**Finding a target elastic constant C11 among crystals of three elements**

The question is which of 9 crystals of three elements comes within 7 GPa of an elastic constant C11 of 32 GPa. Calculations with PBEsol in VASP check one candidate at a time. Earlier calculations give the mean nearest-neighbour distance of each candidate:

| candidate | mean nearest-neighbour distance (Å) |
|---|---|
| ZnNi3C (Pm-3m) | 2.0154 |
| LuTlCu2 (Heusler) | 2.8102 |
| In5Sb2As3 (I-4m2) | 2.7005 |
| Cd5HgTe6 (P3m1) | 2.8125 |
| KGaHg2 (F-43m) | 3.1842 |
| Al3AsP2 (P3m1) | 2.3822 |
| CaMg2N2 (P-3m1) | 2.2091 |
| CaZn3O4 (P3m1) | 1.9930 |
| Rb2PtC2 (P-3m1) | 2.1556 |

Earlier results for crystals of three elements show a trend: as the mean nearest-neighbour distance grows, the elastic constant C11 mostly falls. This trend steers the choice of the next candidate.

1. The first candidate is CaMg2N2, with an elastic constant C11 of 223 GPa.
2. That is too high, so the next candidate has a larger mean nearest-neighbour distance: Cd5HgTe6, at 2.8125 Å. It gives 61 GPa.
3. The result exceeds the target. We move to a larger mean nearest-neighbour distance and pick KGaHg2 (3.1842 Å), which gives 30 GPa.

The value falls within the tolerance, which makes this the crystal the search looks for.